Among 12 crystals that contain gallium, we seek one whose longitudinal speed of sound is 6.26 km/s, within 0.10 km/s. Calculations with PBEsol in VASP 6.6.1 check the candidates one at a time. Past calculations have worked out the volume per atom for each of these crystals. The table below collects them.

| candidate | volume per atom (Å³) |
|---|---|
| YGaIn2N4 (Pm) | 14.9 |
| GaInP2 (R3m) | 22.7 |
| AlGa2B3N6 (Cm) | 8.4 |
| Ga2CdSe4 (I-4) | 25.3 |
| Mg4GaInAg2S8 (Amm2) | 22.4 |
| Ga5InP6 (Pmm2) | 20.9 |
| Ga2Hg (antifluorite) | 21.8 |
| AlGa2In3Sb6 (P31m) | 31.7 |
| Ga2AgAsSeS (C222_1) | 22.7 |
| Ga3In2N5 (R3m) | 13.0 |
| GaInSb2 (R3m) | 31.6 |
| Al2Ga2Sb3As (P-4m2) | 27.5 |

For crystals that contain gallium, earlier results point one way. When the volume per atom is larger, the longitudinal speed of sound is mostly lower. That helps decide which candidate to try.

1. The search begins with Ga2CdSe4. The calculation gives 3.45 km/s.
2. To bring the value up, we need a smaller volume per atom. YGaIn2N4 has 14.9 Å³ and gives 5.67 km/s.
3. Draw a straight line through the last two points. It reaches the target at a volume per atom of roughly 12.1 Å³. Ga3In2N5, at 13.0 Å³, is the closest match left. It gives 6.29 km/s.

That matches the target of 6.26 km/s. The search ends here, after three runs.